### A target band gap among crystals that contain magnesium

For 14 crystals that contain magnesium, the question is which one has a band gap of 4.836 eV, give or take 0.200 eV. The band gap of each candidate is calculated in turn with r2SCAN in the unnamed plane-wave code. Before these calculations, the crystal structures had been relaxed with PBEsol. Below, each candidate is shown with its mean atomic mass, which is available in advance.

```
candidate     structure  mean atomic mass (u)
Mg4Si2GeSnN8         P1                  28.5
MgSnAs2             R3m                  73.2
Mg5ZnO6              Cm                  23.6
MgV2O4         I4_1/amd                  27.2
Mg3ZnO4            R-3m                  25.3
MgZn2CdS4          P3m1                  49.5
MgCdSeS            P3m1                  61.9
Mg3MnO4            C2/m                  24.0
MgCoPb2O4        P4/mmm                  70.2
MgSiN2           Pna2_1                  20.1
MgIn2O4          spinel                  45.4
MgZnTe2           P-4m2                  86.2
Mg3CoO4              Pm                  24.5
Mg3Si2GeP3N3       P31m                  28.1
```

Guided by earlier results for crystals that contain magnesium, the search assumes that a higher mean atomic mass mostly means a smaller band gap. For Mg3ZnO4, the first candidate, the result is 4.096 eV. That is too low, so a crystal with a lower mean atomic mass comes next: MgSiN2, with 20.1 u. It gives 4.719 eV. Here the search is complete. This is the crystal that matches 4.836 eV.